Here we search 11 crystals that contain silicon for a band gap of 0.6 eV. The tolerance is 0.1 eV. We calculate one candidate after the other with revPBE in Quantum ESPRESSO. The structures used here come from an earlier relaxation with PBEsol.

The table below gives the known mean atomic mass of each candidate.

```
candidate   structure  mean atomic mass (u)
SiO2           P3_221                 20.03
Si5GeN8          R-3m                 23.22
TiSi2            Cmcm                 34.68
Zr2TiTaSi4       Pmm2                 65.45
CoIrSi2          P2_1                 76.83
SiGeSn2Se8       Cmm2                 80.83
Si7Sn              Cm                 39.41
GeSiC2           Pmm2                 31.18
Si2GeN4            Cc                 26.40
SnSiO4           Pnc2                 35.13
Si3Ge3N8         R-3m                 29.59
```

Earlier results give us a rule of thumb for crystals that contain silicon. When the mean atomic mass is higher, the band gap is mostly smaller. This guides which candidate we try. Our first calculation is for SiO2. It gives 6.1 eV. That is too high. So next we pick a crystal with a higher mean atomic mass: CoIrSi2, at 76.83 u. It gives 0.0 eV. A linear estimate through the last two points gives a mean atomic mass of about 71.24 u. Among the remaining crystals, Zr2TiTaSi4 is nearest (65.45 u). We get 0.0 eV. The result is too low. We move to a lower mean atomic mass and take Si7Sn (39.41 u). It gives 0.2 eV. This is too low, so we go to a crystal with a lower mean atomic mass. That is SnSiO4, with 35.13 u. Its result is 2.5 eV. So far the results point to a window. The wanted crystal should have its mean atomic mass between 35.13 u and 39.41 u. That follows from the data and from the rule we searched by. But no untried candidate sits in that window, so the search closes empty. Closest so far: Si7Sn, with 0.2 eV.